## Search over biaxial strain in the (110) plane for a set minimum direct gap in GaN (zinc blende)

We want the biaxial strain in the (110) plane that brings the minimum direct gap of GaN (zinc blende) to 2.72 eV, give or take 0.03 eV. Calculations with GLLB-SC, run in GPAW, are used to find it. These runs used structures relaxed previously with PBEsol. Only -2.4, -1.2, 0, +1.2 and +2.4 % are on offer as run settings.

We begin at 0 %, which gives 3.01 eV. Too high so far. A second run at -2.4 % is needed to see which way to move. Result: 3.12 eV. The change was in the wrong direction, so +1.2 %, on the opposite side, is tried next. It gives 2.73 eV. Inside the tolerance, so no further runs are needed. Three runs in all.